The question for GePBr (P6_3mc) is at which pressure its volume per atom reaches 21.870 Å³, within 0.090 Å³. I am answering it with r2SCAN+D3(BJ) calculations in VASP. I can only run calculations at the following settings: 0, 1, 2 and 3 GPa.

I started at 1 GPa, which gives 22.466 Å³. The value so far was too high. Since pressure lowers the volume per atom, I moved to 3 GPa, on the side this points to, and obtained 21.457 Å³. The linear estimate from the last two runs is about 2.2 GPa. At 2 GPa, the nearest setting I can use, the result is 21.924 Å³. This meets the target within the tolerance, so I concluded the search after three runs.